Of 14 crystals that contain zinc, one with a density of 5.965 g/cm³, within 0.100 g/cm³, is sought. Each candidate is calculated in turn with PBE in VASP 6.6.1.

The mean atomic mass of each candidate is already known:

```
candidate            mean atomic mass (u)
Zn2SnO3 (P6/mmm)                       50
Zn2O (CdI2 type)                       49
ZnS3 (P6_3/mcm)                        40
Zn3In4O (P4/mmm)                       84
Mg2Zn3O (P6_3/mmc)                     43
ZnC2 (I4/mmm)                          30
TaZnAl2N4 (P3m1)                       45
ZnBe2O3 (P3m1)                         22
Zn2SnN (P6/mmm)                        66
Zn3SnO (Pmma)                          66
Zn2BeSe3 (I-4m2)                       63
ZnBe2Te2Se (P6/mmm)                    70
ZnSnS2 (P4/mmm)                        62
ZnS7 (P4mm)                            36
```

Earlier results for crystals that contain zinc show that those with a higher mean atomic mass mostly have a higher density. This guides the choice among the candidates.

First candidate: Zn2BeSe3, with a density of 4.874 g/cm³. Too low. Next candidate, higher in mean atomic mass: ZnBe2Te2Se (70 u), with 4.916 g/cm³. Too low, so a crystal with a higher mean atomic mass is next: Zn3In4O, with mean atomic mass 84 u. It gives 5.922 g/cm³. The target is 5.965 g/cm³, and this crystal meets it. Total: three runs.